At which biaxial strain in the (001) plane does the strain normal to the plane of LaTaPb2O6 (C2/m) reach 1.54 %, within 0.30 %? Calculations with PBEsol in VASP answer this. Calculations can be done at -2.4, -1.2, +1.2 and +2.4 % and at no other setting.

The first run, at −2.4 %, gives 3.35 %. It is known that a crystal that is stretched in a plane usually gets thinner across it. With the current value too high, the search continues at −1.2 %, which yields 1.75 %. The result lies close enough to 1.54 %, so the search stops after two runs.